Here is a search problem. Which of these 9 crystals of space group P3m1 that contain sulfur has a mean nearest-neighbour distance of 2.23 Å to within 0.01 Å? We answer it with GPAW at the r2SCAN+D3(BJ) level, one candidate after another.

To guide the choice, we use the mean atomic mass, which is known for all candidates:

```json
[
  {"candidate": "HfSeS", "mean atomic mass (u)": 96.51},
  {"candidate": "HfSnS4", "mean atomic mass (u)": 70.91},
  {"candidate": "WMoSeS3", "mean atomic mass (u)": 75.82},
  {"candidate": "AlGaSeS", "mean atomic mass (u)": 51.93},
  {"candidate": "GaTlS2", "mean atomic mass (u)": 84.56},
  {"candidate": "GeSnSeS3", "mean atomic mass (u)": 61.08},
  {"candidate": "HfWSeS3", "mean atomic mass (u)": 89.58},
  {"candidate": "Zn2CdS3", "mean atomic mass (u)": 56.56},
  {"candidate": "LiAlS2", "mean atomic mass (u)": 24.51}
]
```

For crystals of space group P3m1 that contain sulfur, earlier results show the mean atomic mass and the mean nearest-neighbour distance mostly rising together, so a higher mean atomic mass suggests a larger mean nearest-neighbour distance. That guides our choice.

The first candidate is HfSnS4. Its mean nearest-neighbour distance comes out as 2.55 Å. Since the result exceeds the target, the next candidate has a lower mean atomic mass. This is LiAlS2 (24.51 u), which gives 2.22 Å. The result is close enough, so the search can stop here with this crystal.